This search goes through 10 crystals that contain scandium, calculating one effective electron mass at a time with vdW-DF-cx in SIESTA, until one comes within 0.010 mₑ of 0.245 mₑ. The crystal structures were relaxed beforehand with PBEsol, a different method from the one used for these calculations. Earlier calculations give the minimum direct gap for every candidate, as shown in the following table.

| candidate | minimum direct gap (eV) |
|---|---|
| ScZnAlO4 (R3m) | 3.4 |
| ScInN2 (R-3m) | 1.5 |
| Sc4InBN6 (Cm) | 1.6 |
| Sr2ScBiO6 (C2/c) | 1.8 |
| ScInN2 (Pmma) | 1.1 |
| Sc3In2N5 (R-3m) | 1.8 |
| Sc4GaInN6 (Cm) | 1.4 |
| YSc2GaN4 (C2/m) | 0.4 |
| Sc4AlInN6 (Cm) | 1.4 |
| YSc4InN6 (Cm) | 1.1 |

The choice of candidate is guided by earlier results for crystals that contain scandium, in which a larger minimum direct gap mostly came with a larger effective electron mass.

First, we calculate Sc4AlInN6. The result is 0.393 mₑ. Since the result is above the target, we look for a smaller minimum direct gap. ScInN2 (Pmma), at 1.1 eV, gives 0.240 mₑ. With a result this close to 0.245 mₑ, this crystal is the answer, found after two runs.